For Li2ZrO3 (C2/c), the biaxial strain in the (001) plane is to be found at which the strain normal to the plane equals 0.22 % within 0.04 %. Runs are made with PBE in Quantum ESPRESSO. No settings other than -1, -0.5, +0.5 and +1 % are available for runs.

Starting at +0.5 %, the calculation yields -0.21 %.

The current value being too low, the next setting is taken on the side indicated by the fact that a crystal that is stretched in a plane usually gets thinner across it. At -1 %, 0.40 % is found.

The last two runs, joined by a straight line, put the target at roughly -0.56 %. The run is made at -0.5 %, the nearest available setting, and gives 0.21 %.

The tolerance is met, and no further runs are needed. In all, three runs were made.